## The lattice parameter a of Ag (hcp) as a function of share of Ag replaced by In

At which share of Ag replaced by In does the lattice parameter a of Ag (hcp) come to 2.988 Å, to within 0.002 Å? This question is addressed through GFN1-xTB calculations carried out in tblite 0.8.0. Only the settings 0, 2.78, 4.17 and 6.25 % are open to calculation in the present work.

The initial run was made at 4.17 % and produced 2.972 Å. The result lies below the target. Since one run alone does not indicate the direction of change, a further calculation was performed at 0 %. It gave 2.987 Å. The tolerance is met, and the search is accordingly closed.